The workflow calculates the mean nearest-neighbour distance of 11 crystals that contain aluminium, one at a time. It stops when a result lies within 0.0300 Å of 1.7903 Å. The calculations use PET-OMAD-S+D3(BJ) in UPET 0.3.1. The table below gives the known mean atomic mass of each candidate.

| candidate | structure | mean atomic mass (u) |
|---|---|---|
| AlGa3O6 | Cm | 33.21 |
| Li2AlGaO4 | C2/m | 21.82 |
| InAlN2 | P-4m2 | 42.45 |
| MgAl2SiO6 | P-3m1 | 20.23 |
| Al4As3P | Amm2 | 45.46 |
| AlGa5As4P2 | R3 | 61.44 |
| AlGa2As3 | P3m1 | 65.20 |
| Y2Al2In3N7 | R3m | 48.16 |
| InAlSb2 | P-4m2 | 96.33 |
| Al3InSb2As2 | Fmm2 | 73.64 |
| YAl2In2N5 | Cm | 44.25 |

Earlier results for crystals that contain aluminium show that those with a higher mean atomic mass mostly have a larger mean nearest-neighbour distance. This guides the choice of candidates.

The search starts with AlGa2As3. The result is 2.4282 Å. The value exceeds the target. A crystal with a lower mean atomic mass is chosen next: MgAl2SiO6, at 20.23 u. It gives 1.7965 Å. This is the crystal the search was looking for. It was found after two runs.